# Determination of the biaxial strain in the (001) plane that gives ZrO2 (P4_2/nmc) a specified density

The question considered here is the biaxial strain in the (001) plane at which ZrO2 (P4_2/nmc) attains a density of 6.345 g/cm³, with a tolerance of 0.010 g/cm³. Calculations with PBEsol, carried out in GPAW, are used to answer it. Calculations are available only at -2.4, -1.6, -0.8 and 0 %.

Initially, a run is made at -0.8 %. It returns 6.273 g/cm³. Because stretching a crystal usually lowers its density, a value that is too low points to -1.6 % as the next setting. This run gives 6.350 g/cm³.

This lies within the tolerance, and no further runs are required. Interpolated between the calculated points, exactly 6.345 g/cm³ would be attained at about -1.548 %.